# On finding a specified minimum direct gap among crystals of three elements

This section searches 11 crystals of three elements for a minimum direct gap of 3.4 eV within 0.1 eV, calculating one candidate at a time with G0W0@PBE in VASP. The geometries on which these values rest were obtained by relaxation with rev-vdW-DF2. Known values of the mean atomic mass for the candidates are as follows.

\begin{tabular}{lr}
\hline
candidate & mean atomic mass (u) \\
\hline
Al2SeS (P-6m2) & 41.2 \\
Sn3PbO4 (Cm) & 78.4 \\
In2SeS (P-6m2) & 85.2 \\
Sn2SeS (P2\_1/m) & 87.1 \\
Zn2GeSe3 (P3m1) & 73.4 \\
SbTeCl (P6\_3mc) & 94.9 \\
Ge3SnSe4 (Pm) & 81.6 \\
ZnSnO2 (Cmc2\_1) & 54.0 \\
Ge4SeS3 (Pm) & 58.2 \\
Mo2Te3S (P3m1) & 101.1 \\
Ga2SeS (P-6m2) & 62.6 \\
\hline
\end{tabular}

Within crystals of three elements, those with a higher mean atomic mass have in earlier results mostly shown a smaller minimum direct gap. The next candidate is chosen with this in mind.

The search begins with ZnSnO2. Its minimum direct gap is 2.0 eV. Too low a result calls for a lower mean atomic mass. The candidate Al2SeS, at 41.2 u, gives 3.4 eV. This crystal is therefore the one sought, and the search ends.